### Single layers screened for a target band gap

Among 9 single layers, which one has a band gap of 1.448 eV, within 0.100 eV? To answer this, we calculate the band gap with PBE+D3 in Quantum ESPRESSO 7.5, one candidate after another.

Each candidate's mean nearest-neighbour distance is available from earlier calculations. These values appear in the table that follows.

| candidate | mean nearest-neighbour distance (Å) |
|---|---|
| SrPbPCl | 2.840 |
| GeS2 | 2.255 |
| Ga2SeS | 2.416 |
| SnS2 | 2.591 |
| SrPbPBr | 2.914 |
| In2S3 | 2.593 |
| AlB3N4 | 1.500 |
| SrPbPI | 3.000 |
| MgCl2 | 2.519 |

Earlier results for single layers show a pattern. Those with a larger mean nearest-neighbour distance mostly have a smaller band gap. This guides the choice of candidates.

First, MgCl2 is calculated. Its band gap is 6.014 eV. This is too high. The next candidate should have a larger mean nearest-neighbour distance. We take SrPbPI, with a mean nearest-neighbour distance of 3.000 Å. It gives 1.084 eV. On a linear estimate, the target corresponds to a mean nearest-neighbour distance of about 2.964 Å. The nearest remaining candidate is SrPbPBr, with a mean nearest-neighbour distance of 2.914 Å. It yields 1.321 eV. Too low. We move to a smaller mean nearest-neighbour distance and select SrPbPCl, with 2.840 Å. There the value is 1.448 eV. The result matches the target of 1.448 eV. This crystal is the one sought.